# Matching a wanted volume per atom among crystals of space group Pnma

We have 11 crystals of space group Pnma and want one with a volume per atom of 27.33 Å³, allowing 0.90 Å³. Calculations with PBE+U in VASP are made for one candidate at a time.

The table below lists the mean atomic mass of each candidate, which is already known.

```
candidate   mean atomic mass (u)
EuTcGe                    107.20
GdDyAl                    115.58
Ni2BO3F                    27.88
RbNa2CrO3                  33.06
TmCrO3                     53.78
CoSO4                      25.83
BaGdGe                    122.40
Gd2Zn2CuRh                101.95
KVCoO4                     30.42
EuPtSb                    156.27
Eu2YMn                    111.94
```

We let earlier results for crystals of space group Pnma guide the choice. In those, a higher mean atomic mass mostly came with a larger volume per atom. We begin with BaGdGe, for which the calculation gives 32.36 Å³. The value lies above the target. Moving to a lower mean atomic mass, we calculate Gd2Zn2CuRh, whose mean atomic mass is 101.95 u, and get 19.51 Å³. By a straight-line estimate, we want a mean atomic mass of about 114.40 u. The remaining candidate closest to this is GdDyAl, at 115.58 u, and it gives 26.92 Å³. This value is within the tolerance, so this crystal is the one we wanted.